## Which of the crystals that contain lutetium reaches a given minimum direct gap

Among 11 crystals that contain lutetium, we look for one with a minimum direct gap of 4.4 eV within 0.2 eV, calculating the minimum direct gap with HSE06 in VASP 6.6.1 for one candidate at a time. We use crystal structures that were relaxed beforehand with r2SCAN. For all candidates, the mean atomic mass is known in advance, as the following table shows.

| candidate | mean atomic mass (u) |
|---|---|
| LuScSi2O7 (C2/c) | 35.28 |
| LuScIn2N4 (P2/m) | 63.20 |
| LaLuCu2Te2O2 (P4mm) | 91.02 |
| La2LuTaO7 (Cmmm) | 67.79 |
| Lu2YScO6 (R3) | 57.98 |
| Lu4Cu4Se7S (Imm2) | 96.18 |
| Na3LuF6 (P2_1/c) | 35.79 |
| LuNb2AlO8 (Cm) | 42.98 |
| LuYTa2O8 (P2) | 62.81 |
| LaLuY2O6 (Pm) | 58.77 |
| LuYAl2O6 (Imm2) | 41.38 |

The choice follows a trend from earlier results for crystals that contain lutetium: where the mean atomic mass is higher, the minimum direct gap is mostly smaller.

1. The search starts at LuYAl2O6, whose minimum direct gap is 6.2 eV.
2. We continue with LaLuY2O6, whose mean atomic mass is higher at 58.77 u, because the last result is too high. This yields 5.5 eV.
3. The last two results, joined by a straight line, point to a mean atomic mass of about 86.10 u. Among the candidates left, LaLuCu2Te2O2 with 91.02 u is nearest, and its result is 2.2 eV.
4. A linear estimate from the last two results places the target near a mean atomic mass of 69.52 u. The nearest remaining candidate is La2LuTaO7 (67.79 u), which yields 4.4 eV.

The value lies within the tolerance, so this is the crystal in question and no further candidates need checking.